Question: which of 10 crystals of space group R3 has a band gap of 4.483 eV, within 0.100 eV? Method: HSE06@PBE in GPAW, one candidate per run. The geometries used here come from an earlier relaxation with PBE. For all candidates, the mean atomic mass is known in advance. It is listed here.

```
candidate   mean atomic mass (u)
Ga6AsP5                    54.01
ZrHfCd2O6                  59.05
Mg5ZnSe6                   55.06
LuGa3O6                    48.01
NaLiMgC2O6                 15.84
NaTeH6O6F                  18.11
Ca2ZrHfS6                  54.22
HfAg2WS6                   77.04
Mg5ZnS6                    31.61
Cd2SiSnO6                  46.76
```

For crystals of space group R3, the band gap mostly falls as the mean atomic mass rises. Earlier results show this. The choice of the next candidate follows it.

First candidate: Ca2ZrHfS6, with a band gap of 2.690 eV. The result is below the target. The next candidate should have a lower mean atomic mass. Mg5ZnS6, at 31.61 u, gives 4.125 eV. Too low. NaTeH6O6F is chosen next for its lower mean atomic mass of 18.11 u. The result is 5.483 eV. Search closed without a match after three runs. The results so far and the search rule put the wanted mean atomic mass between 18.11 u and 31.61 u. No untried candidate has a mean atomic mass in that interval. The closest result was that of Mg5ZnS6, at 4.125 eV.